The goal here is to find, among 10 crystals that contain selenium, a crystal with an effective electron mass of 0.202 mₑ, within 0.009 mₑ. Each candidate is calculated separately with HISS in the unnamed code. Earlier calculations give the minimum direct gap for every candidate, as shown in the following table.

| candidate | structure | minimum direct gap (eV) |
|---|---|---|
| Al2Au2SeS3 | C2 | 2.94 |
| Cd2SeO | P-4m2 | 1.37 |
| ZnAlCuSe3 | Cm | 2.34 |
| Zn2SeO | P-4m2 | 2.08 |
| BeSe | NiAs type | 3.73 |
| Li2Al2SeS3 | C2 | 4.75 |
| Al2Cu2SeS3 | C2 | 3.48 |
| ZnInCuSe3 | Cm | 1.48 |
| MgHg4Se5 | I-4m2 | 0.75 |
| MgGaInSe4 | R3m | 0.83 |

The choice of candidate is guided by earlier results for crystals that contain selenium, in which a larger minimum direct gap mostly came with a larger effective electron mass. First, we calculate ZnInCuSe3. The result is 0.127 mₑ. That is too low. Moving to a larger minimum direct gap, we take ZnAlCuSe3, whose minimum direct gap is 2.34 eV. Its result is 0.170 mₑ. From a linear estimate, a minimum direct gap of about 2.98 eV should hit the target. Of the remaining crystals, Al2Au2SeS3 is closest at 2.94 eV, and its result is 0.286 mₑ. After three runs, the search ends without a match. From the results so far and the rule that guided the search, the crystal we are looking for should have a minimum direct gap between 2.34 eV and 2.94 eV. However, none of the untried candidates falls in that range. The closest result was that of ZnAlCuSe3, at 0.170 mₑ.